To find which of 11 crystals that contain tantalum reaches a density of 5.6 g/cm³ within 0.3 g/cm³, the candidates are calculated one by one with MACE-MPA-0 in MACE.

Each candidate's mean atomic mass is known in advance, as the following table shows.

```json
[
  {"candidate": "TaCo3Ru3Mo (P4mm)", "mean atomic mass (u)": 94.6},
  {"candidate": "Cs2TaNbO6 (P4/mmm)", "mean atomic mass (u)": 63.6},
  {"candidate": "Ta3VC2 (P6_3/mmc)", "mean atomic mass (u)": 103.0},
  {"candidate": "TaNb3N4 (P3m1)", "mean atomic mass (u)": 64.5},
  {"candidate": "TaBiO4 (I4_1/amd)", "mean atomic mass (u)": 75.7},
  {"candidate": "SrLi2TaNbO7 (P4/mmm)", "mean atomic mass (u)": 40.6},
  {"candidate": "TiTaC2 (P2/m)", "mean atomic mass (u)": 63.2},
  {"candidate": "K2TaNbO6 (P4/mmm)", "mean atomic mass (u)": 44.8},
  {"candidate": "ZrTa6SiC4 (P-6m2)", "mean atomic mass (u)": 104.4},
  {"candidate": "HfTaMoC3 (P-3m1)", "mean atomic mass (u)": 81.9},
  {"candidate": "HfTaNb2C4 (C2/m)", "mean atomic mass (u)": 74.2}
]
```

Earlier results for crystals that contain tantalum show that those with a higher mean atomic mass mostly have a higher density. This guides the choice among the candidates.

For TiTaC2, the first candidate, the density comes out as 9.8 g/cm³. Next comes SrLi2TaNbO7, chosen for its lower mean atomic mass of 40.6 u because the last result was too high, and it yields 5.4 g/cm³. Here the tolerance is met, and this crystal is the one that was looked for.